Among 11 crystals that contain titanium, we look for one with a formation energy of -0.967 eV/atom within 0.100 eV/atom. r2SCAN calculations in VASP handle one candidate after the other.

From earlier calculations, the mean nearest-neighbour distance of every candidate is known:

```
candidate,mean nearest-neighbour distance (Å)
Ba2TiSnO6 (Pmm2),2.1399
TiNb2CN2 (I4/mmm),2.1275
HfTiTaO6 (Imm2),2.1089
TiTaNbMo3 (Cmm2),2.7229
HfTi2SiO8 (C2/m),1.8649
Ti2Mo2CN (I-4m2),2.0228
TiNbSi2Ge2 (F222),2.5787
Ti2AlCu (P2_1/m),2.6244
Ti2NiIrSi2 (Pmn2_1),2.4339
Ti2CrSiC4 (P3m1),1.9446
Ti2SiGe3 (C222_1),2.5826
```

Earlier results for crystals that contain titanium show that those with a larger mean nearest-neighbour distance mostly have a higher formation energy. This guides the choice among the candidates.

The search begins with TiNbSi2Ge2, which gives -0.427 eV/atom. Since the value is too high, we move to a smaller mean nearest-neighbour distance and calculate Ti2NiIrSi2 (2.4339 Å), which yields -0.962 eV/atom. With this result inside the tolerance, the search is complete.